This search looks for the pressure that gives AlGaIn2S6 (P-6m2) a minimum direct gap of 0.88 eV, within 0.01 eV. All runs use r2SCAN in the unnamed code. The available settings are 0, 0.5, 1, 1.5 and 2 GPa, and no others can be run.

The first result, at 0 GPa, is 0.77 eV. The first run already used the setting at one end of the range, and the result came out too low. That leaves only the settings on one side, so the next run uses 1 GPa, which gives 0.84 eV.

A straight line through the last two runs reaches the target at about 1.57 GPa. The nearest available setting is 1.5 GPa, which gives 0.88 eV. With that, the result is inside the tolerance and no further runs are needed.